There are 11 point defects in crystals that contain aluminium to choose from, and the aim is a maximum gap near the Fermi level of 2.710 eV, within 0.070 eV. Each candidate's maximum gap near the Fermi level is computed separately at the PBEsol level in VASP.

The distance to the site's neighbours of every candidate is already known from previous calculations. The values are as follows.

\begin{tabular}{lrrr}
\hline
candidate & crystal structure & defect & mean distance to neighbours (Å) \\
\hline
InAlSb2 & R3m & Hg-doped, cell of 28 atoms & 2.7792 \\
Al2AsP & Cm & Ga-doped, −3.6\% biaxial strain in the (11-20) plane, cell of 36 atoms & 2.3721 \\
AlIn4P5 & I-4 & Te-doped, cell of 30 atoms & 2.8458 \\
Al3AsP2 & P3m1 & Ti-doped, cell of 24 atoms & 2.4177 \\
Al2GaN3 & Cmc2\_1 & C-doped, cell of 36 atoms & 1.9616 \\
AlGaIn4As2P4 & C222 & Si-doped, cell of 24 atoms & 2.5583 \\
Ga3AlN4 & P3m1 & Se-doped, cell of 32 atoms & 2.3331 \\
Al2Ga3N5 & Cm & Sn-doped, cell of 30 atoms & 2.0948 \\
Al5Ga2As7 & C2 & Si-doped, cell of 28 atoms & 2.4064 \\
ScAlCO & R-3m & As-doped, cell of 32 atoms & 2.2973 \\
AlGaS3 & R-3 & 25\% Si & 2.4085 \\
\hline
\end{tabular}

Earlier results for point defects in crystals that contain aluminium show that those with a larger distance to the site's neighbours mostly have a smaller maximum gap near the Fermi level, and this guides the choice of candidate.

1. We begin with As-doped ScAlCO, which gives 0.224 eV.
2. Being too low, the result points towards a smaller distance to the site's neighbours. The choice falls on C-doped Al2GaN3 (1.9616 Å), which gives 2.759 eV.

The target of 2.710 eV is matched to within the tolerance, and the search among the crystals stops here.